# Screening crystals that contain lithium for a given density of states near the Fermi level

Among 12 crystals that contain lithium, one is sought whose density of states near the Fermi level equals 0.60 states/eV per atom to within 0.02 states/eV per atom. Calculations with rSCAN in VASP are made for a single candidate at a time. The geometries used here are not relaxed with the same method as the properties. They come from an earlier relaxation with PBEsol.

The search is guided by the mean atomic mass, which is already known for all candidates:

```
candidate,mean atomic mass (u)
Li4GaIn2Sb (R-3m),56.11
Li2NbAgO4 (P-6m2),34.83
LiMn2InO4 (Pmm2),36.95
Li2PdH2 (I4/mmm),24.46
LiFePt2 (P4/mmm),113.24
LiMgIn2 (F-43m),65.22
Li2Ag4O3 (P-3m1),54.82
Li2AuGe (F-43m),70.87
Li2WSnTe6 (R3),108.20
LiLaVAs2 (Pmmm),69.33
Li3Ag3AsP (P3m1),56.29
LiAg2BN2 (I4/mmm),43.58
```

Earlier results for crystals that contain lithium show that those with a higher mean atomic mass mostly have a higher density of states near the Fermi level, and this guides the choice of candidates.

The first candidate is Li4GaIn2Sb, whose density of states near the Fermi level comes out at 0.29 states/eV per atom.

With the value below the target, a candidate with a higher mean atomic mass is needed, and Li2WSnTe6 (108.20 u) gives 0.44 states/eV per atom.

The result lies below the target. The next choice, LiFePt2, has a higher mean atomic mass of 113.24 u and gives 0.60 states/eV per atom.

This is the crystal that was sought, and the search ends here.